### Finding the biaxial strain in its plane that gives HfSeS (single layer) a chosen band gap

At which biaxial strain in its plane does the band gap of HfSeS (single layer) reach 1.898 eV, within 0.020 eV? This section answers the question with GLLB-SC calculations in GPAW 26.7.0. Before these calculations, the structures had been relaxed with another method, r2SCAN. Keep in mind that the settings are fixed in advance. Only 0, +0.8, +1.6 and +2.4 % can be used.

At +2.4 %, the first run gives a value of 2.032 eV. The first run was made at an extreme setting, and the result was above the target. This leaves settings on one side only. We therefore try +1.6 % next and obtain 1.897 eV. With this result close enough to 1.898 eV, the search ends after two runs. An interpolation between the runs places the exact value of 1.898 eV near +1.606 %.